## Controlling the lattice parameter a of YZrPt4 (F-43m) by pressure

For YZrPt4 (F-43m), we seek the pressure at which the lattice parameter a comes to 7.56 Å within 0.01 Å, using SevenNet-l3i5 calculations in SevenNet. Calculations are available only at 0, 5, 10 and 15 GPa, so the answer must be chosen from these settings.

In the first run, at 15 GPa, the value obtained is 7.46 Å. It is known that pressure usually shortens the lattice parameters. The present value is too low, so the search moves to 10 GPa and obtains 7.51 Å. The last two points, joined by a straight line, meet the target at roughly 5.0 GPa. The closest available setting is 5 GPa, with a result of 7.56 Å. The target of 7.56 Å is thereby reached within the tolerance, after three runs in total.

A complete list of the runs, in the order they were made, appears in the table below.

| pressure (GPa) | a (Å) |
|---|---|
| 15 | 7.46 |
| 10 | 7.51 |
| 5 | 7.56 |